## Search among crystals that contain cadmium for a target band gap

This section records a search among 12 crystals that contain cadmium for one with a band gap of 1.5 eV, within 0.1 eV. Each candidate was calculated in turn with PBEsol in the unnamed code.

Below, each candidate is listed with its known mean atomic mass.

```
candidate             structure  mean atomic mass (u)
CsCdF3         cubic perovskite                  60.5
Zr3Cd2                   P4/mmm                  99.7
CdAl2O4                  spinel                  32.9
TlCdF3         cubic perovskite                  74.8
CaCd2P2                   P-3m1                  65.4
CdSiAs2                   I-42d                  72.6
CdGeAs2            chalcopyrite                  83.7
Cd2SnO4                    Pbam                  58.2
Cd3Ge2                    P-6m2                  96.5
Cd3N2                     P-3m1                  73.0
CdTe                  NiAs type                 120.0
Zn2Be7CdSe5O5                P1                  39.1
```

I relied on a trend seen in earlier results for crystals that contain cadmium: where the mean atomic mass is higher, the band gap mostly falls. I started with CdTe, which gives 0.0 eV. Since the result is too low, the next candidate has a lower mean atomic mass. I chose Cd3Ge2 (96.5 u), which gives 0.0 eV. The result lies below the target, so the next candidate was CdSiAs2, with a lower mean atomic mass of 72.6 u. Its result is 0.6 eV. A straight line through the last two results puts the target at a mean atomic mass of about 36.7 u. Of the remaining candidates, Zn2Be7CdSe5O5 comes nearest, at 39.1 u. It gives 1.5 eV. I therefore take this crystal as the answer to the search, after four runs in total.